Which of 12 crystals that contain arsenic has a minimum direct gap of 1.08 eV, within 0.04 eV? Calculations in VASP with PBEsol answer this, one candidate after another. The following table lists the formation energy of the candidates. Each value is taken from earlier calculations.

```
candidate       structure  formation energy (eV/atom)
Cs4As3Cl3              Cm                      -1.066
Al2InAs3             C222                      -0.347
Al4SbAs2P             I-4                      -0.360
Al4Ga4As5P3            Pm                      -0.400
KAs4IO6            P6/mmm                      -1.362
AlGa5As3P3           Pmm2                      -0.368
NaAsSe2               R3m                      -0.507
Al5In3Sb4As2P2         Cm                      -0.188
RbLaMg4As4           P2/m                      -0.803
Al2SbAs             F-43m                      -0.233
ZnAlAsSe              R3m                      -0.551
Ga8AsP7                Cm                      -0.260
```

We use a rule from earlier results for crystals that contain arsenic. In these crystals, the minimum direct gap mostly falls as the formation energy rises. So a higher formation energy points to a smaller minimum direct gap.

First, KAs4IO6 is calculated. Its minimum direct gap is 2.92 eV. Since the result is too high, the next candidate has a higher formation energy. It is Al2InAs3, whose formation energy is -0.347 eV/atom. The calculation gives 1.05 eV. This value is close enough to 1.08 eV. The search is complete after two runs.